At what biaxial strain in the (010) plane does the strain normal to the plane of Fe3Co8Pd (P2/m) come to -2.5 %? A result within 0.3 % is accepted, and each run is made with PBEsol in VASP. Only a limited set of settings is available for the calculations, namely -2, -1, +1 and +2 %.

At -1 %, the calculation yields 1.3 %. It is known that a crystal that is stretched in a plane usually gets thinner across it. With the current value too high, the setting is therefore moved to +1 %, and -1.3 % is obtained. Drawing a straight line through the two most recent results places the target at about +1.9 %. The calculation is carried out at +2 %, the setting closest to this, giving -2.6 %. The result agrees with the target within the tolerance, so the search is stopped after three runs.

The table below lists the runs described above, in the order in which they were performed.

```
strain (%),normal strain (%)
-1,1.3
1,-1.3
2,-2.6
```